Finding the biaxial strain in the (001) plane that gives VW2Si3Ge3 (Cm) a desired mean nearest-neighbour distance

At which biaxial strain in the (001) plane does the mean nearest-neighbour distance of VW2Si3Ge3 (Cm) come to 2.53 Å, within a tolerance of 0.01 Å? To answer this, a series of PBEsol calculations was run in the unnamed code. Calculations are available only at -4.5, -3, -1.5 and 0 %, so the answer can be given only in terms of these settings.

At −4.5 %, the initial run produces 2.49 Å. The present value is too low. Given that stretching a crystal usually moves its atoms apart, the appropriate step is towards −1.5 %, and the run at that setting returned 2.56 Å. A linear estimate from the two latest runs gives about −2.8 % for the target, and the nearest available setting, −3 %, produces 2.53 Å. With this value inside the tolerance, the search is complete, having taken three runs in total.